Goal: find the strain along [0001] under uniaxial stress at which the transverse strain of Cd2AsCl (P3m1) reaches −0.335 %, within 0.030 %. Calculations with PBEsol in VASP 6.6.1. We can compute at -2, -1, +1 and +2 %, and at no setting in between.

Starting at +1 %: −0.163 %. Current result: too high. Because a crystal that is stretched in one direction usually shrinks across it, +2 % is the setting to try next. The run gives −0.317 %. This is within tolerance of the target, so the search ends.